Screening of crystals that contain carbon for a target density

The question addressed is which of 9 crystals that contain carbon has a density of 7.88 g/cm³, within 0.30 g/cm³. The density is calculated one candidate at a time with AM05 in SIESTA 5.4.2. The mean atomic mass of each candidate is already known and is listed below.

```json
[
  {"candidate": "SiC", "structure": "Imm2", "mean atomic mass (u)": 20.05},
  {"candidate": "GeSnC12", "structure": "R3m", "mean atomic mass (u)": 23.96},
  {"candidate": "Ge3C", "structure": "P-4m2", "mean atomic mass (u)": 57.48},
  {"candidate": "WC", "structure": "WC type", "mean atomic mass (u)": 97.93},
  {"candidate": "WSiC2", "structure": "P6_3mc", "mean atomic mass (u)": 58.99},
  {"candidate": "SiCO4", "structure": "F-43m", "mean atomic mass (u)": 17.35},
  {"candidate": "NbC", "structure": "rock salt", "mean atomic mass (u)": 52.46},
  {"candidate": "TaNbC", "structure": "P3m1", "mean atomic mass (u)": 95.29},
  {"candidate": "SrCu4TeC", "structure": "R3m", "mean atomic mass (u)": 68.77}
]
```

The selection is guided by a trend seen in earlier results for crystals that contain carbon: where the mean atomic mass is higher, the density is mostly higher as well. A first calculation was made for WC, giving 15.79 g/cm³. Since the result was too high, NbC was chosen next for its lower mean atomic mass of 52.46 u. A value of 7.91 g/cm³ was obtained. This crystal is therefore taken to be the one sought, and the search is concluded after two runs.